### The strain normal to the plane of BaSrTi2O6 (Cm) as a function of biaxial strain in the (001) plane

I sought the biaxial strain in the (001) plane at which the strain normal to the plane of BaSrTi2O6 (Cm) comes to 2.7 % with a tolerance of 0.2 %, running MACE-MPA-0+D3(BJ) calculations in MACE at several settings. Calculations are available only at the following settings: -2, -1, +1 and +2 %.

At -1 %, the starting point, the result is 1.3 %. It is known that a crystal that is stretched in a plane usually gets thinner across it. With the current value too low, this points me towards -2 %, where the result is 2.7 %. This lies within the tolerance of the target, so I end the search here, after two runs.